Searching over thickness of a film with (10-10) faces for a target mean nearest-neighbour distance in Ti3Al2Mo (P-3m1)

Using PBEsol in the unnamed code, I searched for the thickness of a film with (10-10) faces that brings the mean nearest-neighbour distance of Ti3Al2Mo (P-3m1) to 2.6446 Å, within 0.0010 Å. The settings are limited to 3.9, 7.7, 11.6 and 15.4 Å, so any run has to use one of them.

I started at 11.6 Å, which gave 2.6539 Å.

The result lies above the target, but one run says nothing about the direction, so I added a run at 15.4 Å. That gave 2.6583 Å.

Wrong direction. On the other side, at 7.7 Å, I got 2.6448 Å.

Since this lies within the tolerance, no further runs were needed. The search took three runs in total.